Finding the strain along [0001] under uniaxial stress that sets the mean nearest-neighbour distance of GaInP2 (P3m1)

This search looks for the strain along [0001] under uniaxial stress at which GaInP2 (P3m1) has a mean nearest-neighbour distance of 2.4757 Å, within 0.0010 Å. Each run uses LAK in VASP. Runs are available only at 0, +1.2, +2.4 and +3.6 %.

Run one is at 0 % and gives 2.4463 Å. The last result was too low. The next setting was chosen on the side indicated by a known effect. That effect is that stretching a crystal usually moves its atoms apart. With +2.4 %, the value is 2.4648 Å. A straight line through the last two runs reaches the target at about +3.8 %. The nearest available setting is +3.6 %. It gives 2.4762 Å. This value lies close enough to the target of 2.4757 Å. The search is complete.